At what biaxial strain in the (100) plane does the mean nearest-neighbour distance of AlIn4P5 (Imm2) come to 2.496 Å, give or take 0.001 Å? This search answers the question with PBE calculations run in GPAW 26.7.0. Runs are available at -2.4, -1.6, -0.8 and 0 % and at no other settings.

We begin at -2.4 % and obtain 2.466 Å. The value obtained so far is too low. Since stretching a crystal usually moves its atoms apart, the next run uses -1.6 %, which gives 2.476 Å. Fitting a straight line through the last two runs, we expect the target near 0.00 %. The closest setting available is 0 %, and there the result is 2.496 Å. The result is close enough to the target of 2.496 Å, and no further runs are needed.